# Selection of a candidate from crystals that contain fluorine on the basis of density of states near the Fermi level

We sought, among 11 crystals that contain fluorine, a crystal with a density of states near the Fermi level of 0.196 states/eV per atom, within 0.030 states/eV per atom. The density of states near the Fermi level was calculated for one candidate at a time with PBE in FLEUR MaX-R8.1.

The mean atomic mass of each candidate is already known and is listed below.

```
candidate  structure  mean atomic mass (u)
FeCoCl2F2       Cmmm                  37.3
Cs2AuPtF6      Fm-3m                  77.2
NiSnPF        P4/mmm                  56.8
Cu2NF          P-4m2                  40.0
TlHF2         P4/mmm                  60.8
Hg2AsF           R3m                 123.8
ZrTaF6         Fm-3m                  48.3
RbKCu2F6       Fm-3m                  36.6
CuSnPF        P4/mmm                  58.1
CoSnPF        P4/mmm                  56.9
NaCrF3          Cmcm                  26.4
```

Previous results for crystals that contain fluorine show a general tendency for the density of states near the Fermi level to be lower when the mean atomic mass is higher, and candidates were chosen with this in mind.

Starting with ZrTaF6, the calculated density of states near the Fermi level is 0.860 states/eV per atom. Being above the target, this result points to a higher mean atomic mass. Cs2AuPtF6, with 77.2 u, was therefore calculated next and gives 0.181 states/eV per atom. The search thus ends with this crystal, whose value agrees with the target of 0.196 states/eV per atom within the tolerance.